Which of the crystals of four elements has the required minimum direct gap

Using LDA in Quantum ESPRESSO, we calculate the minimum direct gap of 10 crystals of four elements one by one until we find a value within 0.1 eV of 1.5 eV. Structural relaxation was done separately, with rev-vdW-DF2, ahead of the calculations reported here.

The candidates and their known mean atomic mass are listed below.

```
candidate	mean atomic mass (u)
Pb4TeSeS2 (Pm)	137.44
MgCdPb2O4 (P4mm)	76.89
VPb3PO8 (R3m)	63.96
ScGa2BN4 (P3m1)	31.41
MgCdSn2O4 (P4mm)	54.77
CdSnSeS (R3m)	85.54
SnPbSeS (Amm2)	109.24
TiPbSeC (R3m)	86.51
Ge2Sb2Se2S3 (P3m1)	71.43
Ge2Sn2TeSe3 (Pm)	93.40
```

We rely on a trend seen earlier for crystals of four elements: where the mean atomic mass is higher, the minimum direct gap is mostly smaller. This helps decide which candidate comes next.

Starting with TiPbSeC, we obtain 0.7 eV. Too low. We move to a crystal with a lower mean atomic mass, namely VPb3PO8 (63.96 u), which gives 3.1 eV. According to a straight line through the two most recent results, the target corresponds to a mean atomic mass of about 78.99 u. The candidate closest to this value is MgCdPb2O4, with 76.89 u, and it produces 1.5 eV. This crystal meets the target of 1.5 eV within the tolerance, so it is the one we were looking for, found after three runs.